Which of the crystals of space group P-1 reaches a wanted formation energy

Which of 9 crystals of space group P-1 has a formation energy of -0.47 eV/atom, within 0.08 eV/atom? I calculate the formation energy with PET-MAD-S 1.6 in UPET, one candidate at a time.

Earlier calculations provide the volume per atom for each candidate, as follows.

```
candidate,volume per atom (Å³)
AlAgPt2F12,12.95
KTlAs2F12,14.49
AgSnF6,14.60
AlAuPt2F12,12.90
Sn2Sb2Te5,34.28
AgPbF6,15.57
AgGeF6,13.09
AgSiF6,12.16
Ca4Zr3HfTe12,31.19
```

In earlier results for crystals of space group P-1, the formation energy mostly rises with the volume per atom, so a larger volume per atom points to a higher formation energy. I picked candidates on that basis. Starting with AgPbF6, I obtain a formation energy of -1.77 eV/atom. Too low, so next comes Ca4Zr3HfTe12 with a larger volume per atom of 31.19 Å³, giving -1.30 eV/atom. Since the value is below the target, I choose Sn2Sb2Te5, whose volume per atom is larger at 34.28 Å³. Its result is -0.18 eV/atom. The search ends here with no match. Judging by what I have computed and by the rule I followed, the volume per atom should lie between 31.19 Å³ and 34.28 Å³. Among the candidates I have not yet tried, none lies there. Of all the crystals I did compute, Sn2Sb2Te5 came closest, with -0.18 eV/atom.